### The pressure at which MgTe (wurtzite) reaches a given lattice parameter c

Goal: the pressure where MgTe (wurtzite)'s lattice parameter c comes to 7.352 Å, within 0.010 Å. Calculations are done with PBE+D3(BJ) in VASP 6.6.1. Runs are possible only at 0, 1, 2, 3 and 4 GPa.

First run: 0 GPa. Result: 7.389 Å. So far the value is too high. Since pressure usually shortens the lattice parameters, we move to 1 GPa. The result is 7.328 Å. The search ends without a match. 7.352 Å falls between the results of the neighbouring settings 0 GPa and 1 GPa, but neither is within the tolerance. The closest is 1 GPa, at 7.328 Å. Interpolating in a straight line gives about 0.6 GPa.